To identify which of 15 crystals of four elements has a minimum direct gap of 1.090 eV within 0.100 eV, we calculate the candidates one at a time with PBE+D3(BJ) in SIESTA. We use crystal structures that were previously relaxed with PBEsol. Each candidate's mean atomic mass, known in advance, appears in the table below.

```
candidate,mean atomic mass (u)
SiGe4SnN8 (Pm),39.2
Zn2CdSeS2 (P3m1),64.4
SiGe2SnO8 (P2/m),35.0
Al4Ga4AsP7 (P3m1),42.4
Ba3SrSn4O12 (Pmm2),58.3
SrGaSiH (P3m1),46.6
Mg2Hg2OF6 (Pmmn),52.7
Ca2Mg2OF6 (Pmmn),23.5
ZnCdSn2O6 (R3),51.1
MgZnSn2O6 (R3),42.3
Ga3SbAsP (Cm),72.8
KLaSn2O6 (P4/mmm),51.1
Mg2SiGeO6 (Cc),24.5
SiGeN2O (P2_1),28.9
Al3SbAsP (Cm),51.4
```

Earlier results for crystals of four elements show that those with a higher mean atomic mass mostly have a smaller minimum direct gap, and this trend guides the choice among the candidates. The search begins with Ga3SbAsP, which yields 0.540 eV. Since the result is too low, the next candidate has a lower mean atomic mass. For Zn2CdSeS2 (64.4 u), we obtain 0.943 eV. The last two results place the target at a mean atomic mass of about 61.3 u on a straight line. Nearest among the remaining crystals is Ba3SrSn4O12 (58.3 u), which gave 1.137 eV. This crystal therefore matches the target of 1.090 eV, and the search stops after three runs.